This section follows a search through 10 crystals that contain niobium for a Young's modulus of 558 GPa, with a tolerance of 20 GPa, where each candidate was calculated in turn with PET-OMat-S in UPET 0.3.1. The following table gathers the mean nearest-neighbour distance of the candidates, taken from earlier calculations.

```
candidate   structure  mean nearest-neighbour distance (Å)
HfNb3N4          C2/m                                 2.22
TaNb4N5         P-6m2                                 2.24
NbAg4            I4/m                                 2.90
ZrNbNi2Si4       Pmmm                                 2.63
NbCr4MoC6       P-6m2                                 2.08
NbWSi2           Immm                                 2.54
TaNb3P4            Cc                                 2.54
Hf2Nb4B2C3         C2                                 2.21
Ta2NbN3           P-6                                 2.09
HfNbAs4            Cm                                 2.68
```

Earlier results for crystals that contain niobium show that those with a larger mean nearest-neighbour distance mostly have a lower Young's modulus, and this guided the choice of candidates.

1. Starting with TaNb4N5, the calculation yields 528 GPa.
2. The value is too low, which points to a crystal with a smaller mean nearest-neighbour distance, and Hf2Nb4B2C3, whose mean nearest-neighbour distance is 2.21 Å, yields 346 GPa.
3. Against the expected trend, the result for Hf2Nb4B2C3 lies further from the target, a sign that more than the mean nearest-neighbour distance matters. The search proceeds. To raise the value, the search moves to a smaller mean nearest-neighbour distance and takes NbCr4MoC6 (2.08 Å), which gives 562 GPa.

This crystal meets the target within the tolerance and ends the search.